This search covers 10 crystals of space group C2/m that contain phosphorus and targets a Young's modulus of 229.56 GPa within 6.00 GPa. The Young's modulus is calculated for each candidate in turn, with MACE-MPA-0 in MACE.

The table below lists the formation energy for every candidate, taken from earlier calculations.

| candidate | formation energy (eV/atom) |
|---|---|
| YSc3In2P5N | -0.8365 |
| Ta3Nb4P7 | -0.6425 |
| Ta2Nb5P7 | -0.6434 |
| MoP2 | -0.4658 |
| Nb2As3P | -0.5678 |
| Co3Bi2P2 | -0.0817 |
| Bi4PBrO4 | -0.9909 |
| In4PIO4 | -1.0814 |
| TaNb3P4 | -0.5971 |
| YSc3In2P6 | -0.9022 |

For crystals of space group C2/m that contain phosphorus, earlier results suggest that the Young's modulus is mostly higher where the formation energy is higher, and the search follows this trend. Starting with Ta3Nb4P7, we obtain a Young's modulus of 196.96 GPa. The result is below the target. Next is Nb2As3P, with a higher formation energy of -0.5678 eV/atom, giving 191.27 GPa. The result for Nb2As3P moved away from the target, against the rule of thumb, so the formation energy is not all that counts. We continue the search. Since the value falls short, we try MoP2, whose formation energy is higher at -0.4658 eV/atom. It gives 225.88 GPa. This is the crystal we were after, which completes the search.